This search looked for the thickness of a film with (010) faces that brought the ionisation energy of Y2AlGaN4 (Cm) to 3.73 eV, with a tolerance of 0.01 eV, using PBEsol in Quantum ESPRESSO 7.5. Calculations could be carried out only at 3.5, 5.2, 7 and 8.7 Å.

Starting at 7 Å, the calculated value was 3.69 eV. The value was below the target. Since one run gave no direction, a second run followed at 5.2 Å, giving 3.73 eV. The result lay close enough to the target of 3.73 eV, so the search stopped here.